# Target lattice parameter c of Cd4SeS3 (Cm): scan over share of S replaced by Te

We searched for the share of S replaced by Te that brought the lattice parameter c of Cd4SeS3 (Cm) to 7.82 Å, within 0.03 Å, using OFR2 calculations in VASP. Only the settings 0, 33.3, 66.7 and 100 % were accessible to the calculations.

The search began with a run at 66.7 % and a result of 7.60 Å. The value was below the target. Since a single run gave no direction, we tried 0 % next, which gave 7.23 Å. The last step went the wrong way, so the next run was made on the other side, at 100 %. It gave 7.81 Å. This was close enough to the target, and we stopped the search at that point.